## Finding the pressure that gives Cd3Te2Se (Imm2) the lattice parameter a I want

Which pressure brings the lattice parameter a of Cd3Te2Se (Imm2) to 4.25 Å, within 0.01 Å, can be answered with Stillinger-Weber calculations in LAMMPS, and that is what was done here. The choice is restricted to 0, 2, 4 and 8 GPa, since those are the only settings at which runs can be made.

At 0 GPa, the first result is 4.47 Å. Because pressure usually shortens the lattice parameters, a result that is too high points toward 4 GPa. Running that setting gives 4.35 Å. A linear estimate from the last two results points to roughly 7.3 GPa. Running at 8 GPa, the nearest setting to that, gives 4.24 Å. That is within the tolerance of the target, so the search stops here.